## Determination of the biaxial strain in the (0001) plane required for a target volume per atom in ZnS (P6_3mc)

Calculations at the SevenNet-l3i5 level with SevenNet 0.13.0 were used to find the biaxial strain in the (0001) plane for which the volume per atom of ZnS (P6_3mc) equals 20.5 Å³ to within 0.1 Å³. Only the settings 0, +1, +2 and +3 % could be sampled in the calculations.

The first calculation, performed at 0 %, yielded 20.2 Å³. The value obtained so far was too low. Since stretching a crystal usually gives it more volume, the search moved to +2 %, which gave 20.8 Å³. Linear estimation from the last two runs gives approximately +1.0 %. The calculation was therefore performed at +1 %, the nearest setting available, and gave 20.5 Å³. With this value, the target is reproduced within the tolerance, and the search was terminated.